The lattice parameter c of Ag5HgSn2 (Pm) is to be brought to 5.8102 Å, within 0.0050 Å, by choosing the share of Ag replaced by Pb. Calculations use PBEsol in the unnamed plane-wave code. Only the settings 0, 5, 10 and 20 % are available for calculation.

Run 1 is at 0 % and gives 5.9966 Å. A value that is too high at the end of the range leaves only one direction open. This was the case for the first run. The next run used 10 %. The calculation gave 5.8237 Å.

A larger step in the same direction is needed. The run at 20 % gives 5.8113 Å. With 5.8113 Å, the run at 20 % meets the target of 5.8102 Å. The search used three runs.